Finding a crystal with a set minimum direct gap among crystals that contain tin

Target: a minimum direct gap of 3.009 eV, within 0.200 eV. Candidates: 16 crystals that contain tin. Each is calculated in turn with LDA in CP2K. Before these calculations, all structures were relaxed with PBEsol. Known mean atomic masses of the candidates:

| candidate | structure | mean atomic mass (u) |
|---|---|---|
| SiGe5Sn3C9 | P31m | 47.5 |
| Si3SnO8 | R3m | 27.6 |
| SnSiO4 | C222_1 | 35.1 |
| GeSn4Te4Se | R3m | 113.7 |
| Ge2SnTe2Se | P1 | 99.7 |
| Sn3N4 | P6_3/m | 58.9 |
| K2SnF6 | P-3m1 | 34.5 |
| RbYSn2O6 | I-42m | 50.8 |
| SnC | wurtzite | 65.4 |
| GeSnO4 | Pmn2_1 | 42.6 |
| Rb2SnF6 | P-3m1 | 44.8 |
| SnO2 | rutile | 50.2 |
| K5SnAs3 | P2_1/c | 59.9 |
| Sn3N4 | Fd-3m | 58.9 |
| ZnSnO3 | R32 | 46.4 |
| SiSnC2 | P3m1 | 42.7 |

The choice of candidates relies on earlier results for crystals that contain tin. There, the minimum direct gap mostly falls as the mean atomic mass rises. Those with a higher mean atomic mass mostly have a smaller minimum direct gap.

Sn3N4 (P6_3/m) is calculated first. It gives 0.244 eV.

The result falls short. The search moves to a lower mean atomic mass. The candidate is Si3SnO8, at 27.6 u. The result is 3.016 eV.

This crystal matches the target of 3.009 eV. The search is complete after two runs.